At which strain along [11-20] under uniaxial stress does the band gap of BN (wurtzite) come to 5.03 eV, within 0.02 eV? This is answered by PBE+D3(BJ) calculations carried out in Quantum ESPRESSO 7.5. Relaxation of the crystal structures had been carried out with PBEsol in advance. Runs are restricted to -3, -2, -1 and 0 %, and no other settings can be used.

A first run is made at 0 %, giving 5.18 eV.

The opening run at the outermost setting gave too high a value. The search was accordingly continued on the only side left, with -2 %, for which 4.99 eV was obtained.

Since the target falls between the values at -2 % and 0 %, a run at -1 % follows, yielding 5.09 eV.

The target of 5.03 eV is bracketed by the adjacent settings -2 % and -1 %, neither of which is close enough. The best available result is therefore 4.99 eV, from -2 %. A straight line between the two results reaches 5.03 eV at approximately -1.6 %.